## Tuning the basal-plane product of resistivity and mean free path of LaS (rock salt) by biaxial strain in the (001) plane

LaS (rock salt), basal-plane product of resistivity and mean free path. Want 11.646 ×10⁻¹⁶ Ω m², within 0.060 ×10⁻¹⁶ Ω m². Will scan biaxial strain in the (001) plane. r2SCAN calculations in the unnamed plane-wave code. The available settings are -2, -1, +1 and +2 %. Nothing in between can be run.

Initial setting −1 %. Got 10.973 ×10⁻¹⁶ Ω m². Under the target. A second setting is needed, +1 %. Result is 11.681 ×10⁻¹⁶ Ω m². That is within the tolerance. We stop here. Between the runs, 11.646 ×10⁻¹⁶ Ω m² is reached at about +0.90 % by interpolation.